I looked for the biaxial strain in the (100) plane at which the mean nearest-neighbour distance of Ba2HfTiO6 (P4/mmm) hits 2.1633 Å (tolerance 0.0020 Å), using PET-OMAD-S+D3(BJ) in UPET. Runs are only available at -1.5, -0.75, 0, +0.75 and +1.5 %.

A first run at -0.75 % gives 2.1421 Å. Since stretching a crystal usually moves its atoms apart and the value so far is too low, +0.75 % is the next setting to try. It gives 2.1586 Å. The last two runs, joined by a straight line, put the target near +1.18 %. The closest available, +1.5 %, gives 2.1642 Å. This is within the tolerance, and the search is done.